Of 17 crystals of space group I-4m2, which reaches a minimum direct gap of 0.66 eV, within 0.10 eV? Calculations with PBEsol in VASP answer this, one candidate at a time. The table gives the mean nearest-neighbour distance of every candidate from earlier calculations.

```
candidate    mean nearest-neighbour distance (Å)
Sc2AgAsSe2                                 2.579
HfGeO4                                     1.928
HfSiO4                                     1.829
ScTaSiGeO8                                 1.752
AlGa2SbP2                                  2.427
HfBN2Cl                                    1.782
Be4CdSe3S2                                 2.213
Mg3Te2Se                                   2.690
Zn3Hg2SeS4                                 2.408
CaZn2O3                                    2.028
Ga3AsP2                                    2.376
Al2Ga2InAs5                                2.478
ScNbSiGeO8                                 1.751
ZnPb2Te3                                   2.882
Al6GaAs7                                   2.459
Be2CdS3                                    2.183
Al2BAs3                                    2.301
```

Earlier results for crystals of space group I-4m2 show that a larger mean nearest-neighbour distance mostly goes with a smaller minimum direct gap. This guides the choice of candidates.

The first candidate is ScTaSiGeO8, with a minimum direct gap of 4.14 eV.

Too high. Next is a crystal with a larger mean nearest-neighbour distance: Mg3Te2Se, at 2.690 Å. It gives 2.09 eV.

This is too high, so the next candidate has a larger mean nearest-neighbour distance: ZnPb2Te3, with 2.882 Å. It gives 0.72 eV.

The result is within the tolerance. This crystal is the one sought, found after three runs.